The target was a density of 2.960 g/cm³, within 0.300 g/cm³, among 10 crystals that contain niobium. Calculations used rev-vdW-DF2 in CP2K 2026.2, one candidate at a time.

The table below gives the known mean atomic mass of every candidate.

```
candidate   structure  mean atomic mass (u)
Nb2Mo3           C2/m                    95
NbMo3SeS7          Pm                    57
NbCl3O        P-42_1m                    43
TaNbP2           Imm2                    84
NbMoTe2Se2       P3m1                   100
NbPt6Mo         P-6m2                   170
Hf2NbVSi4        Pmmm                    77
NbInSe2S2          Pm                    72
ZrNbC2         P4/mmm                    52
Nb2W           I4/mmm                   123
```

For crystals that contain niobium, earlier results indicated that the density was mostly higher when the mean atomic mass was higher. Candidates were picked on that basis.

1. Candidate 1, Nb2Mo3, gave a density of 9.497 g/cm³.
2. Since the value exceeded the target, ZrNbC2 was chosen for its lower mean atomic mass of 52 u. Its result was 7.125 g/cm³.
3. The result lay above the target. The next candidate, NbCl3O, had a lower mean atomic mass (43 u) and gave 3.091 g/cm³.

The match was found here, after three runs.